My target is a minimum direct gap of 1.17 eV for GaInCu2O4 (C2/m), with a tolerance of 0.01 eV. I vary the pressure and calculate each setting with r2SCAN in the unnamed code. Runs are possible only at 0, 2.5, 5 and 7.5 GPa, so the answer has to come from these settings.

My first calculation was at 0 GPa. The result is 1.02 eV. First run: extreme setting, value too low. Remaining settings lie on one side. Run at 2.5 GPa gives 1.10 eV. The linear estimate from the last two runs is about 4.7 GPa. At 5 GPa, the nearest setting I can use, the result is 1.17 eV. With that, the target of 1.17 eV is met within the tolerance, after three runs in total.